We want the share of Sb replaced by As at which AlIn4Sb5 (I-4) has a formation energy of −0.2576 eV/atom, within 0.0080 eV/atom. The calculations for this are done with PBE in GPAW 26.7.0. For this question, the runs are limited to 0, 20, 60, 80 and 100 %. Other settings cannot be computed here.

Our first run is at 20 %. It gives −0.1662 eV/atom.
That is too high, and one run alone does not tell us which way to go, so we make a second run at 0 %. It gives −0.1417 eV/atom.
The linear estimate from the last two runs is about 95 %. The closest setting we can use is 100 %, which gives −0.2955 eV/atom.
With a straight line through the two latest results, we expect the target near 75 %. The nearest setting we have is 80 %, and there we get −0.2559 eV/atom.
That is close enough to the target of −0.2576 eV/atom, so the search stops here after four runs.